Among 9 crystals that contain bismuth, which one has a minimum direct gap equal to 1.81 eV, to within 0.06 eV? We answer this by calculating the minimum direct gap of candidates in turn, using HSE06+D3(BJ) in VASP. It should be borne in mind that the atomic positions and cell shapes come from a prior relaxation with r2SCAN.

The known mean atomic masses of the candidates are these.

| candidate | structure | mean atomic mass (u) |
|---|---|---|
| NaBiS2 | Fdd2 | 74.0 |
| Li3Bi | Fm-3m | 57.4 |
| NaBiS2 | R-3m | 74.0 |
| Cs3Bi | Fm-3m | 151.9 |
| NaBiS2 | I4_1/amd | 74.0 |
| AlBiO3 | cubic perovskite | 56.8 |
| Si3Bi4 | P-43m | 131.5 |
| Rb3Bi | Fm-3m | 116.3 |
| K3Bi | Fm-3m | 81.6 |

Among crystals that contain bismuth, a higher mean atomic mass has mostly gone with a smaller minimum direct gap in earlier results, and this guides which candidate to try. Starting with Rb3Bi, the calculation gives 0.66 eV. To bring the value up, we move to NaBiS2 (Fdd2), whose mean atomic mass of 74.0 u is lower. Its result is 1.83 eV. That matches the target of 1.81 eV, so this crystal is the one sought.